I wanted one of 8 crystals that contain germanium with a minimum direct gap of 1.093 eV, within 0.100 eV. The candidates were calculated one by one with HSE06 in PySCF 2.15.1. Structural relaxation was done separately, with LDA, before any of these values were calculated. These are the candidates, along with their mean atomic mass, which is already known:

| candidate | structure | mean atomic mass (u) |
|---|---|---|
| GeS2 | I-42d | 46 |
| GeTe | R3m | 100 |
| SiGe3 | C2/m | 61 |
| GeO2 | Fd-3m | 35 |
| SiGe3 | P3m1 | 61 |
| Si3Ge | R-3m | 39 |
| Si2Ge3Sn | Imm2 | 65 |
| SiGe | zinc blende | 50 |

Earlier results for crystals that contain germanium show that a higher mean atomic mass mostly goes with a smaller minimum direct gap, so that's a useful guide for picking the next candidate.

First up: GeO2, with a minimum direct gap of 4.811 eV.

That's too high, so next is a crystal with a higher mean atomic mass: GeTe, at 100 u. It gives 0.696 eV.

Too low. Moving to a lower mean atomic mass, the next candidate is Si2Ge3Sn (65 u), which gives 1.141 eV.

Si2Ge3Sn meets the target with 1.141 eV, against 1.093 eV, after three runs.